This search looks for the biaxial strain in the (0001) plane that brings the volume per atom of MoSiC2 (P6_3mc) to 12.134 Å³, to within 0.030 Å³, using PW91 in VASP 6.6.1. Runs are available at -2, -1, 0, +1 and +2 % and at no other settings.

The search begins at 0 %, where the result is 11.770 Å³. So far the result is too low. Physics offers a guide here: stretching a crystal usually gives it more volume. Following that hint, the next run uses +2 % and yields 12.117 Å³. This is within the tolerance of the target value, so no further runs are needed.